Finding the pressure that gives Au3Ge (Fm-3m) a target volume per atom

At which pressure does the volume per atom of Au3Ge (Fm-3m) come to 16.56 Å³, within 0.07 Å³? To answer this, PBEsol calculations are run in GPAW at several settings. No run can be made at settings other than 0, 5, 10 and 15 GPa.

The search starts at 0 GPa, where the result is 17.54 Å³.
Because pressure lowers the volume per atom, and the value so far is too high, the workflow moves to 5 GPa. This run gives 16.98 Å³.
From the last two runs, a linear estimate puts the target at about 8.8 GPa. The run is made at 10 GPa, the nearest available setting, and gives 16.52 Å³.
This result is within the tolerance, so the search ends here.